Which of 10 crystals of two elements reaches a minimum direct gap of 2.82 eV, within 0.20 eV? To answer this, I computed the minimum direct gap of one candidate at a time with TPSS in Quantum ESPRESSO. Before these calculations, I had relaxed all structures with PBEsol.

The candidates and their known mean atomic masses are shown in the table below.

| candidate | structure | mean atomic mass (u) |
|---|---|---|
| HfO2 | P4_2/nmc | 70.2 |
| BaO | rock salt | 76.7 |
| CuI | wurtzite | 95.2 |
| RuSi | P2_13 | 64.6 |
| Nb2O5 | I4/mmm | 38.0 |
| K2O | antifluorite | 31.4 |
| BeO | P4_2/mnm | 12.5 |
| HfO2 | fluorite | 70.2 |
| AlN | wurtzite | 20.5 |
| BeS | wurtzite | 20.5 |

The choice of candidates was guided by earlier results for crystals of two elements, in which a higher mean atomic mass was mostly accompanied by a smaller minimum direct gap.

The first candidate was BaO, for which I obtained a minimum direct gap of 2.04 eV. This is too low, so I turned to a crystal with a lower mean atomic mass: RuSi, whose mean atomic mass is 64.6 u. It gave 0.36 eV. With RuSi, the value went the wrong way, despite the rule of thumb. I conclude that the mean atomic mass is not all that counts, and I continued with the remaining candidates. With the result too low, I selected K2O, which has a lower mean atomic mass of 31.4 u. It yielded 2.77 eV. I find that K2O satisfies the target with 2.77 eV, reached after three runs in total.